Calculations with PBEsol in the unnamed code were used to determine at which biaxial strain in the (0001) plane the minimum direct gap of Al2GaInP4 (R3m) comes to 1.343 eV, within 0.006 eV. Runs are available at -3, -2, -1 and 0 % and at no other settings, which means the setting in question can only be one of these.

Starting at 0 %, the calculation gives 1.276 eV. With the first run placed at an extreme setting and its result too low, the remaining choices all lay on one side of it. The search therefore continued with -1 %, and the result there was 1.347 eV. The result is within the tolerance of the target, which concludes the search. Between the runs, a value of exactly 1.343 eV would correspond to about -0.94 %.